# Finding the strain along [001] under uniaxial stress at which RhRu2 (C2/c) reaches a target uniaxial stress

We search for the strain along [001] under uniaxial stress at which the uniaxial stress of RhRu2 (C2/c) equals 4.1 GPa within 1.0 GPa, using r2SCAN in VASP. Runs can only be done at -2.4, -1.2, +1.2 and +2.4 %. Nothing in between is available.

At -1.2 %, the first calculation yields -5.0 GPa. We know that more stretching needs more tensile stress. With the value so far too low, the next setting to try is +2.4 %. It gives 8.8 GPa. From a linear estimate through the last two points, the target lies near +1.2 %. The closest available setting, +1.2 %, yields 4.6 GPa. This lies within the tolerance, and the search ends.

All runs from this section appear below in the order of calculation.

| strain (%) | uniaxial stress (GPa) |
|---|---|
| -1.2 | -5.0 |
| 2.4 | 8.8 |
| 1.2 | 4.6 |